At what biaxial strain in the (0001) plane does the volume per atom of CdCN2 (R-3m) come to 13.10 Å³, within 0.02 Å³? The runs below, done with PET-MAD-S 1.6 in UPET, answer this. Keep in mind that we can run it at -1, -0.5, 0, +0.5 and +1 %, and at no other setting.

The first run, at 0 %, gave 13.19 Å³. Up to now the value is too high. It is known that stretching a crystal usually gives it more volume. Following that, the search moves on to -1 %, where the result is 13.01 Å³. The linear estimate from the two latest runs is about -0.50 %. At -0.5 %, the nearest setting available, the result was 13.10 Å³. That meets the target within the tolerance, so there was no need to go further. In all, the search used three runs.